**Locating the strain along [111] under uniaxial stress that yields the required density in BaPtP (P2_13)**

To find the strain along [111] under uniaxial stress giving BaPtP (P2_13) a density of 8.78 g/cm³ (tolerance 0.01 g/cm³), a series of PBEsol calculations was carried out in VASP. Calculations are available only at -3, -1.5, 0, +1.5 and +3 %.

The search begins at -1.5 %, which gives 8.83 g/cm³. At this stage the result is too high. It is known that stretching a crystal usually lowers its density, so the search moved to 0 %, which gave 8.78 g/cm³. This lies within the tolerance, so the search ends here.